Choosing pressure to set the volume per atom of B2PN (Cmm2)

At which pressure does the volume per atom of B2PN (Cmm2) reach 10.9 Å³, within 0.1 Å³? I answer this with GFN1-xTB calculations in tblite. I can run calculations only at the following settings: 0, 1.5, 3, 4.5 and 6 GPa.

My first run is at 0 GPa. It gives 12.7 Å³. So far the result is too high. Because pressure lowers the volume per atom, the next run used 3 GPa. It gives 11.6 Å³. A straight line through the last two runs reaches the target at about 4.9 GPa. The nearest available setting is 4.5 GPa, which gives 11.2 Å³. A linear estimate from the two latest runs gives about 5.6 GPa. The closest setting I can use is 6 GPa. It gives 10.9 Å³. That is within the tolerance, so the search ends here.